### Adjusting the density of CuBiF4 (R-3m) by varying the pressure

This section shows how the pressure needed for a density of 7.211 g/cm³ in CuBiF4 (R-3m) can be found by calculation. We accept a deviation of 0.040 g/cm³ and use PBE in Quantum ESPRESSO. The available settings are limited to 0, 2.5, 5, 7.5 and 10 GPa, and the answer must be sought among these.

The first run, at 0 GPa, gives 6.502 g/cm³. The current value is too low. From physics we expect the following: pressure raises the density. Following this, we continue with 2.5 GPa and obtain 6.753 g/cm³.

If we draw a straight line through the last two runs, it meets the target at roughly 7.1 GPa. We therefore take the nearest available setting, 7.5 GPa, and obtain 7.199 g/cm³. The value agrees with the target of 7.211 g/cm³ within the tolerance, which concludes the search after three runs.